### Finding the pressure at which InAlSb2 (P-4m2) reaches a chosen lattice parameter a

For InAlSb2 (P-4m2), the question is what pressure gives a lattice parameter a of 4.2975 Å, within 0.0080 Å. Runs at different settings were calculated in GPAW with r2SCAN+D3(BJ). Calculations can only be carried out at the following settings: 0, 2, 4 and 8 GPa.

A first run is made at 0 GPa, and it gives 4.4656 Å. Because pressure usually shortens the lattice parameters, and the value at this point is too high, it makes sense to move to 4 GPa. This run gave 4.3707 Å. A linear estimate from the last two runs gives about 7.1 GPa. The next run is therefore made at 8 GPa, the nearest available setting, and gives 4.2988 Å. With 4.2988 Å at 8 GPa, the target is met, and the search ends after three runs.